Searching over the strain along [001] under uniaxial stress for a chosen density of LaAlO3 (I4/mcm)

Here the goal is a density of 6.480 g/cm³ for LaAlO3 (I4/mcm), within 0.005 g/cm³, and the setting to vary is strain along [001] under uniaxial stress. All runs use PET-MAD-S 1.6 in UPET. Settings other than 0, +1, +2 and +3 % could not be run, so only those values are covered.

Starting at +1 %, the result is 6.548 g/cm³.

The value so far is too high. Since stretching a crystal usually lowers its density, the next setting to try is +3 %, which gave 6.483 g/cm³.

That matches 6.480 g/cm³ within tolerance, so the search is done.